**Screening crystals of four elements for a given mean nearest-neighbour distance**

The task is to find a mean nearest-neighbour distance of 2.8098 Å, within 0.0400 Å, among 13 crystals of four elements. Candidates are calculated one at a time using r2SCAN in VASP. We start from the mean atomic mass of each candidate, already available and shown below.

| candidate | mean atomic mass (u) |
|---|---|
| SiGeSnO6 (P2) | 35.05 |
| HfTaZnPt (P4mm) | 154.97 |
| Mg2CdSe2S (Cmc2_1) | 58.50 |
| Sr3VPO8 (R3m) | 36.37 |
| NbAg2AsO6 (R32) | 47.96 |
| SrGaSnH (P3m1) | 69.27 |
| AlGaIn3Sb5 (R3m) | 105.00 |
| KLaRu2O6 (P4/mmm) | 47.61 |
| Ca3Cu2Cl2O4 (I4/mmm) | 34.75 |
| TiTa2NbC4 (Cmmm) | 68.84 |
| Si5Ge4PbC2 (Cm) | 55.18 |
| Mg5TeSe3S (Cm) | 51.81 |
| Cs2Pb2Br3Cl3 (R-3m) | 102.63 |

Candidates are chosen using a trend seen in earlier results for crystals of four elements. Those with a higher mean atomic mass mostly show a larger mean nearest-neighbour distance.

Starting with NbAg2AsO6, we obtain 1.8587 Å. This is too low, so the next candidate has a higher mean atomic mass: AlGaIn3Sb5, with 105.00 u. It gives 2.7335 Å. The result falls short of the target. We move to a higher mean atomic mass and take HfTaZnPt (154.97 u), which yields 2.8066 Å. With this, the crystal that was looked for is found.